Find the pressure for which the lattice parameter a of LaRu3Si2 (P6/mmm) equals 5.677 Å, within 0.010 Å. The calculations use PBE and run in Quantum ESPRESSO 7.5. Only the following settings can be computed: 0, 4, 8 and 12 GPa.

The first run is at 0 GPa. It gives 5.700 Å. The value so far is too high. We know that pressure usually shortens the lattice parameters. So the next setting is 8 GPa, on the side this points to. It gives 5.608 Å.

The target falls between the values at 0 GPa and 8 GPa. The next setting, 4 GPa, lies between them. It gives 5.652 Å. The answer is that no available setting works. The target 5.677 Å lies between the results of the neighbours 0 GPa and 4 GPa, and both are outside the tolerance. The closest is 0 GPa, giving 5.700 Å. A straight line through the two results reaches the target near 1.9 GPa.